Using VASP with HSE06, I determine which of 14 crystals that contain hafnium has a band gap of 2.3 eV, to within 0.2 eV, by calculating one candidate after another.

Earlier calculations give the following mean nearest-neighbour distance for the candidates.

\begin{tabular}{lr}
\hline
candidate & mean nearest-neighbour distance (Å) \\
\hline
Hf2SiGeO8 (P2/c) & 1.7475 \\
HfPbO4 (I4\_1md) & 2.0884 \\
CaHfN2 (P4/nmm) & 2.1087 \\
ZrHf2TiO8 (C2/m) & 2.0077 \\
HfO2 (P2\_1/c) & 2.0648 \\
Zr2HfTiS6O2 (C2) & 2.1931 \\
HfSiO4 (F-43m) & 1.6688 \\
Ba2HfTiO6 (P4mm) & 2.1332 \\
HfCdO3 (R-3) & 2.0787 \\
HfIrSb (half-Heusler) & 2.7146 \\
HfTi3Se8 (P1) & 2.5218 \\
Hf3TiSe8 (P1) & 2.5954 \\
HfPb3O8 (Immm) & 2.1062 \\
HfO2 (Pca2\_1) & 2.0521 \\
\hline
\end{tabular}

For crystals that contain hafnium, earlier results show the mean nearest-neighbour distance and the band gap mostly moving in opposite directions: a larger mean nearest-neighbour distance, a smaller band gap. I choose the candidates with this in mind.

1. I begin with HfO2 (Pca2_1) and obtain a band gap of 6.0 eV.
2. Since the result exceeds the target, I choose HfTi3Se8, with a larger mean nearest-neighbour distance of 2.5218 Å. It yields 0.8 eV.
3. Since the result falls short of the target, I choose Zr2HfTiS6O2, with a smaller mean nearest-neighbour distance of 2.1931 Å. It yields 1.6 eV.
4. The last value is too low. I continue with HfPbO4, whose mean nearest-neighbour distance of 2.0884 Å is smaller, and get 2.4 eV.

This is the crystal sought. The search is complete.